For ZnCdHgS3 (P3m1), the goal is a minimum direct gap of 0.789 eV within 0.005 eV, and the biaxial strain in the (0001) plane that gives it is sought through r2SCAN calculations in Quantum ESPRESSO. Relaxation of the crystal structures had been done beforehand with PBEsol. Only the settings -3.6, -2.4, -1.2 and 0 % were available for the runs.

The first run, at -2.4 %, gives 0.756 eV. This is too low, and one run does not show which way to go, so a second run is made at 0 %. It gives 0.808 eV. Drawing a straight line through the last two results puts the target at about -0.9 %. Of the available settings, -1.2 % is nearest, and it gives 0.792 eV. This is within the tolerance, and the search ends after three runs.

All runs described above are listed below in the order in which they were made.

```
strain (%),minimum direct gap (eV)
-2.4,0.756
0,0.808
-1.2,0.792
```